## Finding a crystal with a given minimum optical phonon frequency among crystals of space group P-4m2

Among 12 crystals of space group P-4m2, the one with a minimum optical phonon frequency of 78.4 cm⁻¹ is to be found, to within 6.0 cm⁻¹. The candidates are calculated one at a time in VASP with PBEsol.

Before the search is started, the known values of bulk modulus for the candidates are listed, taken from earlier calculations.

```
candidate    bulk modulus (GPa)
Ge3Pb                     52.08
Al2GaIn3Sb6               48.03
Al3InP4                   81.74
CsKMgTe2                  20.37
TiAlN2                   200.23
ZnCd3S4                   65.41
WSiC2                    223.23
Si7Ge8Sn                  77.08
NaIn3Sb2Te2               30.49
TiSnC2                   149.04
Hg2TeS                    49.33
MgCdS2                    59.86
```

Among crystals of space group P-4m2, a higher bulk modulus has mostly been found together with a higher minimum optical phonon frequency in earlier results. The search is guided by this rule.

To begin with, the minimum optical phonon frequency of WSiC2 is calculated. It is 186.9 cm⁻¹. This result is too high, so a crystal with a lower bulk modulus is chosen next: TiSnC2, whose bulk modulus is 149.04 GPa. It gives 162.6 cm⁻¹. A lower bulk modulus should bring the value down, so Si7Ge8Sn is chosen, with 77.08 GPa. Its result is 41.3 cm⁻¹. By a linear estimate through the last two points, a bulk modulus of about 99.09 GPa would be needed. Of the candidates not yet calculated, Al3InP4 comes nearest, at 81.74 GPa, and its result is 76.0 cm⁻¹. The target, 78.4 cm⁻¹, is met within the tolerance, so the search ends with this crystal after four runs.